## Finding the biaxial strain in the (001) plane that gives Hf2TiSiO8 (I-4m2) a target mean nearest-neighbour distance

Using PET-OMat-S+D3(BJ) in UPET 0.3.1, we looked for the biaxial strain in the (001) plane at which the mean nearest-neighbour distance of Hf2TiSiO8 (I-4m2) equals 1.7979 Å to within 0.0010 Å. Runs are only possible at the following settings: -1, 0, +1 and +2 %.

Starting from 0 %, the result is 1.7854 Å.

Our current value is too low. Physics points the way here: stretching a crystal usually moves its atoms apart. Following that, we moved to +2 % and obtained 1.7982 Å. This lies within the tolerance of the target, so the search ends here, after two runs.